At what biaxial strain in the (0001) plane does the volume per atom of TlBiSe2 (R-3m) reach 28.902 Å³, to within 0.050 Å³? This is answered with a series of PBEsol calculations in VASP. No intermediate settings are available, as runs are limited to -1, 0, +1 and +2 %.

We start at 0 %, which gives 28.756 Å³. At this point the result is too low. It is known that stretching a crystal usually gives it more volume, so the search moves to +1 %, obtaining 28.995 Å³. The search ends without a match. Settings 0 % and +1 % are adjacent and bracket 28.902 Å³, yet both results fall outside the tolerance. Of the two, +1 % comes closest with 28.995 Å³, and linear interpolation places the target at roughly +0.6 %.